# Screening crystals of space group Cmcm for a set value of density

Which of 11 crystals of space group Cmcm has a density of 5.604 g/cm³, within 0.100 g/cm³? The density is calculated with PET-OMat-S in UPET, one candidate at a time.

The candidates and their known mean atomic masses are listed here.

\begin{tabular}{lr}
\hline
candidate & mean atomic mass (u) \\
\hline
V3GeN & 47.89 \\
CaGe & 56.35 \\
VB & 30.88 \\
AgPdSi2 & 67.62 \\
Ta3GeN & 125.90 \\
Nb3GeN & 73.07 \\
WPb3BrClO5 & 90.98 \\
SrYCoO4 & 42.78 \\
Ca2AuN & 72.78 \\
SrLaNiO4 & 49.89 \\
Ba2SrO3 & 68.38 \\
\hline
\end{tabular}

For crystals of space group Cmcm, earlier results indicate that the density is mostly higher where the mean atomic mass is higher. This serves as a guide.

The calculation for AgPdSi2, the first candidate, yields 6.782 g/cm³.

A value above the target calls for a lower mean atomic mass. The choice is SrLaNiO4, whose mean atomic mass is 49.89 u, and its result is 6.218 g/cm³.

Since the value is too high, the search moves to a lower mean atomic mass. SrYCoO4, with 42.78 u, gives 5.833 g/cm³.

By a linear estimate from the last two results, the target corresponds to a mean atomic mass near 38.55 u. VB, with 30.88 u, is the closest remaining candidate and gives 5.625 g/cm³.

This crystal is the one sought, and the search ends.